Tuning the lattice parameter c of BaLiAs (P-6m2) by pressure

At which pressure does the lattice parameter c of BaLiAs (P-6m2) come to 4.552 Å? The answer is found by calculations with r2SCAN in VASP. A deviation of up to 0.003 Å is accepted. Only the settings 0, 0.5, 1 and 1.5 GPa are available for runs.

Run one uses 0 GPa. It yields 4.597 Å.

The value so far is too high. Since pressure usually shortens the lattice parameters, the next setting is taken from the side this points to. That setting is 1 GPa. It gives 4.552 Å.

This value lies within the tolerance. The search is complete after two runs.